Using UPET 0.3.1 with PET-OMAD-S, we calculate the Grüneisen parameter of 13 crystals that contain selenium one by one until one comes to 0.51, within 0.05. Known values of the formation energy, from earlier calculations, are as follows:

```
candidate  structure  formation energy (eV/atom)
Mg4Te3Se          Cm                     -0.9128
NaLi7Se4       P-43m                     -1.2069
ZnCdSe2          R3m                     -0.5957
ZnBeTeSe         R3m                     -0.5342
ZnHgSe2        P-4m2                     -0.4233
Cd4Se3S           Cm                     -0.5783
K4Li4Se3S       I4mm                     -1.2303
RbLuSe2         R-3m                     -1.5581
La4PSe3        Pm-3m                     -1.8082
Cd2SeS         P-4m2                     -0.5942
MgPb2SeS2      P-3m1                     -0.8027
Cu3PSe4        P-43m                     -0.1273
MgBeSe2         P3m1                     -0.9146
```

Among crystals that contain selenium, a higher formation energy has mostly gone with a smaller Grüneisen parameter in earlier results, and the search uses this as a guide.

First, K4Li4Se3S: the result is 1.28.

To bring the value down, the next candidate has a higher formation energy. This is Cd4Se3S at -0.5783 eV/atom, giving 0.35.

From the last two results, a linear estimate points to a formation energy of roughly -0.6905 eV/atom. Among those left, ZnCdSe2 is closest with -0.5957 eV/atom. It returns 0.63.

Since the value is above the target, we turn to Cd2SeS, with a higher formation energy of -0.5942 eV/atom. It returns 0.48.

With this, the crystal that was looked for is found.